Our target is a work function of 5.247 eV, with a tolerance of 0.050 eV. The candidates are 10 films with (110) faces. We compute their work functions one by one with PBEsol in VASP.

The table lists the mean nearest-neighbour distance of each candidate. These values come from earlier calculations.

```
candidate     crystal structure                     film  mean nearest-neighbour distance (Å)
CoNiPt(110)                I4mm                    9.3 Å                                 2.43
RuSi(110)             CsCl type                    4.1 Å                                 2.46
LaSe(110)             rock salt                    8.5 Å                                 2.94
AlNi(110)                     –   8 Å, Al at the surface                                 2.43
HgPtSn(110)        half-Heusler                    9.1 Å                                 2.73
FeNi2Pt(110)               Imma                    8.5 Å                                 2.48
Co2NiPd(110)               Pmmm                    6.2 Å                                 2.41
MgScAg2(110)                  –  10 Å, Mg at the surface                                 2.85
Fe2CoAu(110)               Pmmm                    4.3 Å                                 2.40
NbAs2(110)               I4/mmm                    9.6 Å                                 2.63
```

Earlier results give us a guide for films with (110) faces. In them, the mean nearest-neighbour distance and the work function mostly move in opposite directions. So a larger mean nearest-neighbour distance points to a smaller work function.

The first candidate is MgScAg2(110). Its work function comes out as 3.865 eV.

Too low. Next comes FeNi2Pt(110), with a smaller mean nearest-neighbour distance of 2.48 Å. It yields 5.281 eV.

This is within the tolerance. So this crystal is the one we were looking for.